Matching a target formation energy within crystals that contain niobium

Which of 17 crystals that contain niobium has a formation energy of -1.1820 eV/atom, within 0.1000 eV/atom? I calculate the formation energy one candidate at a time with PBEsol in VASP.

I start from the volumes per atom of the candidates, which earlier calculations provide:

```
candidate            volume per atom (Å³)
Sr2NbSbO6 (I4/m)                    14.14
Hf3Nb3C2N4 (Cm)                     11.14
NbVN2 (Pmm2)                         9.55
HfNbSe4 (P-4m2)                     21.88
NbVO4 (P-42_1m)                     10.75
BaNaTiNbO6 (F-43m)                  12.38
LiNbS2 (P-6m2)                      15.60
Ta2Nb2CN (P3m1)                     13.52
NbW (P3m1)                          17.00
TiNb2C3 (P-3m1)                     10.65
Ta3Nb2Si2C3 (Imm2)                  13.22
Sc2NbVAl4Sb4 (C222)                 18.96
NbAs2PI2 (Imm2)                     26.44
NbAl6W (C2/m)                       15.26
ZrNbPb2O6 (I4mm)                    13.82
Ta3Nb4N7 (C2/m)                     10.52
TaNb2VN4 (P-6m2)                    10.13
```

Earlier results for crystals that contain niobium show that those with a larger volume per atom mostly have a higher formation energy. I use this to guide the choice.

1. My first run is for ZrNbPb2O6. The formation energy is -2.3103 eV/atom.
2. Too low. I pick Sc2NbVAl4Sb4, with a larger volume per atom of 18.96 Å³, and get -0.2736 eV/atom.
3. Fitting a straight line to the last two results gives a volume per atom of about 16.67 Å³. The nearest candidate left is NbW, at 17.00 Å³, which gives 0.3615 eV/atom.
4. NbW moved the result further from the target, so the volume per atom alone is not a reliable guide. We are too high. A crystal with a smaller volume per atom should help. Sr2NbSbO6 has 14.14 Å³ and gives -2.5561 eV/atom.
5. From a straight line through the two latest results, the target lies near a volume per atom of 15.49 Å³. LiNbS2, with 15.60 Å³, is closest and gives -1.1378 eV/atom.

That puts it within the tolerance of the target, so this is the crystal sought, found after five runs.